Matching a set density among crystals that contain tantalum

Target: a density of 7.031 g/cm³, within 0.300 g/cm³, among 12 crystals that contain tantalum. Calculations run one candidate at a time, with optPBE-vdW in VASP. The table gives the mean atomic mass of each candidate, known in advance.

```
candidate,structure,mean atomic mass (u)
TaS2,R3m,81.69
Ti2TaSi4Ge2,C222,59.36
Ta3VN2,P3m1,103.63
TaBiO4,P2/c,75.65
Mg2TaN3,C2/m,45.26
TaW,Fd-3m,182.39
KTaO3,cubic perovskite,53.61
LiTaO3,cubic perovskite,47.18
TaNbBi2O8,P2,68.32
Ta3NbN2,P3m1,110.63
TiTa3N2,P3m1,103.12
TiTaCu,P4/nmm,97.45
```

In crystals that contain tantalum, mean atomic mass is a useful guide, since earlier results mostly pair a higher mean atomic mass with a higher density.

TaBiO4 is calculated first and gives 9.095 g/cm³. The value lies above the target. A lower mean atomic mass is called for, and KTaO3, at 53.61 u, gives 6.788 g/cm³. Close enough to 7.031 g/cm³, so this crystal is the one looked for.